Search over biaxial strain in the (0001) plane for a chosen density of ZrTiN2 (P3m1)

LDA calculations in VASP are used to find the biaxial strain in the (0001) plane at which ZrTiN2 (P3m1) has a density of 6.73 g/cm³, to within 0.01 g/cm³. Only the settings -0.5, 0, +0.5 and +1 % are open for runs.

At 0 % the calculation gives 6.69 g/cm³. Current value: too low. It is known that stretching a crystal usually lowers its density. This points to -0.5 % as the next setting, and it gives 6.73 g/cm³. -0.5 % gives 6.73 g/cm³, within tolerance. Search done after two runs.